A crystal with a density of 3.7 g/cm³, to within 0.2 g/cm³, is to be found among 12 crystals that contain oxygen. Each candidate is calculated in turn with PBE in the unnamed code.

Below, the mean atomic mass, already known for every candidate, is listed.

```json
[
  {"candidate": "ZnTe3O", "structure": "Cmmm", "mean atomic mass (u)": 92.8},
  {"candidate": "Nb3Si2O", "structure": "P4/mbm", "mean atomic mass (u)": 58.5},
  {"candidate": "Ca2AlO", "structure": "P4/mmm", "mean atomic mass (u)": 30.8},
  {"candidate": "SnO", "structure": "P6_3/mmc", "mean atomic mass (u)": 67.4},
  {"candidate": "Mg2Zn3O", "structure": "P4/nmm", "mean atomic mass (u)": 43.5},
  {"candidate": "Sr2SnO3", "structure": "Cmmm", "mean atomic mass (u)": 57.0},
  {"candidate": "SbTe2O3", "structure": "P4mm", "mean atomic mass (u)": 70.8},
  {"candidate": "Sn2Te3O", "structure": "I4/mmm", "mean atomic mass (u)": 106.0},
  {"candidate": "Ir3O", "structure": "Cu3Au type", "mean atomic mass (u)": 148.2},
  {"candidate": "Mg3Te2O", "structure": "P4/mmm", "mean atomic mass (u)": 57.4},
  {"candidate": "Mg2SO", "structure": "R-3m", "mean atomic mass (u)": 24.2},
  {"candidate": "Be2SeO2", "structure": "P-3m1", "mean atomic mass (u)": 25.8}
]
```

The choice was guided by earlier results for crystals that contain oxygen, in which the density is mostly higher where the mean atomic mass is higher.

1. For the first candidate, ZnTe3O, a value of 6.2 g/cm³ is found.
2. With the result too high, SbTe2O3 is taken next, as its mean atomic mass of 70.8 u is lower. It gives 6.2 g/cm³.
3. The last value lies above the target. Moving to a lower mean atomic mass, Mg2Zn3O (43.5 u) is calculated, and 5.0 g/cm³ is obtained.
4. A crystal with a lower mean atomic mass is required, as the last value is too high. Ca2AlO, whose mean atomic mass is 30.8 u, yields 1.9 g/cm³.

For the mean atomic mass, the data obtained so far and the rule guiding the search place the wanted crystal between 30.8 u and 43.5 u. No untried candidate is found in this range, and the search is therefore closed without a match. Across four runs, the result nearest to 3.7 g/cm³ was recorded for Mg2Zn3O, at 5.0 g/cm³.